Crystals that contain manganese screened for maximum zone-centre phonon frequency without LO shift

Among 12 crystals that contain manganese, one with a maximum zone-centre phonon frequency without LO shift of 413 cm⁻¹ (tolerance 20 cm⁻¹) is sought. Each candidate is calculated in turn at the PBE level in the unnamed code. Values of mean nearest-neighbour distance for each candidate, from earlier calculations, are listed below.

```
candidate	mean nearest-neighbour distance (Å)
LuMnCoSi2 (I-4m2)	2.44
MnCo2Ge (Heusler)	2.48
Sr2ZrMnO6 (P4/mmm)	2.12
MnCO3 (R-3c)	1.48
MnAgO2 (P6_3/mmc)	2.05
MnNi6O8 (Fm-3m)	2.01
MnGe2 (I4/mcm)	2.55
V2MnCoP2 (R3m)	2.30
Mn2HgPb (P4/mmm)	2.92
Li2Mn3CdO8 (R-3m)	1.92
Na2MnFeF6 (C2/m)	2.15
MnSi2 (fluorite)	2.39
```

Earlier results show that maximum zone-centre phonon frequencies without LO shift of crystals that contain manganese mostly fall as their mean nearest-neighbour distances rise. The choice of candidates follows this.

The first candidate is MnSi2. Its maximum zone-centre phonon frequency without LO shift comes out as 324 cm⁻¹.

Below target. Next is V2MnCoP2, with a smaller mean nearest-neighbour distance (2.30 Å). Result: 379 cm⁻¹.

Fitting a straight line to the last two points, the target corresponds to a mean nearest-neighbour distance near 2.24 Å. Na2MnFeF6, at 2.15 Å, is the nearest candidate left and yields 417 cm⁻¹.

The crystal therefore matches the target, and no further candidates are needed.